**Finding the share of Si replaced by Ge at which Si4PbC5 (R3m) reaches a wanted lattice parameter c**

At which share of Si replaced by Ge does the lattice parameter c of Si4PbC5 (R3m) reach 40.680 Å, within 0.040 Å? We answer this with GFN1-xTB calculations in tblite. Runs can be performed at 0, 25, 50, 75 and 100 %, but not at any intermediate setting.

We start at 25 %, which gives 40.581 Å.
Too low so far. To see which way to move, we add a run at 75 %, giving 41.018 Å.
The target lies between the results at 25 % and 75 %, so we try 50 % in between, which gives 40.797 Å.
Between the neighbouring settings 25 % and 50 % the result passes through 40.680 Å, yet neither run falls within the tolerance. Of the two, 25 % is closer, giving 40.581 Å. Interpolating linearly, we expect the target at roughly 36 %.